The aim is to identify, among 11 crystals that contain platinum, a crystal with a Fermi velocity of 1.582 ×10⁵ m/s within 0.100 ×10⁵ m/s, calculating the Fermi velocity of one candidate after another with PBEsol in Quantum ESPRESSO 7.5. The crystal structures used here had been relaxed beforehand with PBE.

The mean atomic mass of every candidate is already known and is listed below.

| candidate | structure | mean atomic mass (u) |
|---|---|---|
| Ni2PdPt | P4/mmm | 105 |
| TaAl2Pt | I4/mmm | 107 |
| VPtSi | half-Heusler | 91 |
| MnPt3 | Cu3Au type | 160 |
| PtIrW2 | Pmm2 | 189 |
| AlCuPt2 | P4/mmm | 120 |
| NiPt | P4/mmm | 127 |
| TiPt | Pmma | 121 |
| FeCoPt | I4mm | 103 |
| CoPt | CsCl type | 127 |
| PtW | P4/mmm | 189 |

Earlier results for crystals that contain platinum show that those with a higher mean atomic mass mostly have a higher Fermi velocity, and this guides the choice of candidates.

1. Starting with PtW, the calculation gives 4.428 ×10⁵ m/s.
2. That is too high, so a crystal with a lower mean atomic mass is chosen next: TaAl2Pt, whose mean atomic mass is 107 u. It gives 3.445 ×10⁵ m/s.
3. Since the result lies above the target, the next candidate should have a lower mean atomic mass. The crystal VPtSi, with 91 u, gives 1.622 ×10⁵ m/s.

This meets the target of 1.582 ×10⁵ m/s within the tolerance, so this crystal is the match, after three runs.